At which strain along [0001] under uniaxial stress does the density of Mg2HfSiO6 (R3) reach 5.748 g/cm³, within 0.007 g/cm³? We answer this with PBE calculations in VASP. The available settings are -1.2, 0, +1.2 and +2.4 %. No other settings can be run.

We start at 0 %. The result is 5.701 g/cm³.

So far the result is too low. We know that stretching a crystal usually lowers its density. This points to −1.2 %, which gives 5.750 g/cm³.

The value is close enough. The search ends after two runs.

For exactly 5.748 g/cm³, interpolation gives about −1.15 %.